This search goes through 8 crystals of space group R3m that contain selenium to find one with an isotopically pure lattice thermal conductivity at 300 K of 10.5 W/(m K) within 0.5 W/(m K). The calculations use r2SCAN in the unnamed code, one crystal at a time. Each candidate's mean atomic mass, which is known beforehand, is given below.

| candidate | mean atomic mass (u) |
|---|---|
| Cd4HgTe3Se2 | 119.10 |
| Al4CdAs4Se | 59.90 |
| CuGeAsSe | 72.52 |
| Cd5Te4Se | 115.14 |
| Zn3CdSeS3 | 60.46 |
| Hg5Te4Se | 159.23 |
| Zn5Te4Se | 91.63 |
| Cd5TeSeS3 | 86.48 |

Among crystals of space group R3m that contain selenium, a higher mean atomic mass has mostly gone together with a lower isotopically pure lattice thermal conductivity at 300 K in earlier results. The search uses this as a guide.

1. We start with Hg5Te4Se, which gives 0.7 W/(m K).
2. Since the value is too low, the next candidate is Zn5Te4Se, with a lower mean atomic mass of 91.63 u. Its result is 10.4 W/(m K).

This crystal therefore meets the requirement, which completes the search.